The density of InAlN2 (P3m1) as a function of pressure

This brief looks for the pressure at which InAlN2 (P3m1) has a density of 5.591 g/cm³, to within 0.010 g/cm³. The calculations use PBEsol and are run with VASP. For reference, the available settings are 0, 1.5, 3, 4.5 and 6 GPa, and no others.

A first run is made at 0 GPa. The result is 5.465 g/cm³. So far the result is too low, and pressure raises the density. The search therefore continues with 3 GPa, and the value becomes 5.564 g/cm³. The last two points define a straight line that meets the target at about 3.8 GPa. At 4.5 GPa, the closest available setting, the value is 5.612 g/cm³. Neither 3 GPa nor 4.5 GPa gives a result within the tolerance, although the target of 5.591 g/cm³ lies between them and they are neighbours. The closer of the two is 4.5 GPa, at 5.612 g/cm³. Linear interpolation puts the target at about 3.8 GPa.